Which of 13 films that contain gallium has a minimum direct gap of 1.4 eV, within 0.1 eV? The minimum direct gap is calculated for one candidate at a time, with r2SCAN in VASP.

The table below shows the mean nearest-neighbour distance for each candidate. The values come from earlier calculations.

```json
[
  {"candidate": "Ga3Sb2As(100)", "crystal structure": "I-4m2", "film": "8.5 Å", "mean nearest-neighbour distance (Å)": 2.5468},
  {"candidate": "Ga2AsN(11-20)", "crystal structure": "R3m", "film": "3.6 Å", "mean nearest-neighbour distance (Å)": 1.9919},
  {"candidate": "Al2GaAs3(11-20)", "crystal structure": "P3m1", "film": "8.0 Å", "mean nearest-neighbour distance (Å)": 2.4313},
  {"candidate": "Al2GaB3N6(10-10)", "crystal structure": "P31m", "film": "8.6 Å", "mean nearest-neighbour distance (Å)": 1.5942},
  {"candidate": "GaAlN2(100)", "crystal structure": "Pca2_1", "film": "8.2 Å", "mean nearest-neighbour distance (Å)": 1.8345},
  {"candidate": "GaAgO2(11-20)", "crystal structure": "R-3m", "film": "7.5 Å", "mean nearest-neighbour distance (Å)": 1.9526},
  {"candidate": "Al2Ga3Sb5(100)", "crystal structure": "Imm2", "film": "6.5 Å", "mean nearest-neighbour distance (Å)": 2.6557},
  {"candidate": "Ga2In3As5(11-20)", "crystal structure": "R3m", "film": "4.2 Å", "mean nearest-neighbour distance (Å)": 2.4786},
  {"candidate": "GaB2As3(100)", "crystal structure": "Imm2", "film": "3.6 Å", "mean nearest-neighbour distance (Å)": 2.0603},
  {"candidate": "Al2GaSb3(11-20)", "crystal structure": "P3m1", "film": "8.7 Å", "mean nearest-neighbour distance (Å)": 2.6543},
  {"candidate": "Ga6SbAs5(10-10)", "crystal structure": "P31m", "film": "6.1 Å", "mean nearest-neighbour distance (Å)": 2.4446},
  {"candidate": "AlGaAsN(11-20)", "crystal structure": "R3m", "film": "5.4 Å", "mean nearest-neighbour distance (Å)": 1.9986},
  {"candidate": "ZnGa2S4(101)", "crystal structure": "I-42m", "film": "4.7 Å", "mean nearest-neighbour distance (Å)": 2.1829}
]
```

Among films that contain gallium, a larger mean nearest-neighbour distance mostly goes with a smaller minimum direct gap. This follows from earlier results and guides the search.

First, Al2GaB3N6(10-10) is calculated. The result is 3.1 eV. The result is above the target. The next choice is ZnGa2S4(101), with a larger mean nearest-neighbour distance of 2.1829 Å. It gives 2.6 eV. Since the value is too high, we move to a larger mean nearest-neighbour distance. The candidate is Al2Ga3Sb5(100) (2.6557 Å), which gives 0.5 eV. The last two results, on a straight line, put the target near 2.4531 Å in mean nearest-neighbour distance. The nearest remaining candidate, Ga6SbAs5(10-10) (2.4446 Å), gives 1.4 eV. This crystal is the one we looked for. The search ends here.